This work finds, by LDA calculations with GPAW, the share of In replaced by Ga for which the band gap of AlIn5N6 (P31m) equals 1.6 eV to within 0.1 eV. The structures used here come from relaxations with PBE. The accessible settings are limited to 0, 40, 60, 80 and 100 %.

The first run, at 0 %, gives 0.2 eV. Here the first setting, taken from one end of the range, gave too low a result. Consequently, the search moves to 40 %, which gives 0.8 eV. Following a straight line through the latest pair of runs points to roughly 93 %. The calculation at 100 % returns 2.2 eV. From a straight line through the two latest results, the target lies near 74 %. We use 80 %, the closest setting, and obtain 1.6 eV. This value is within the tolerance, and the search stops here after four runs.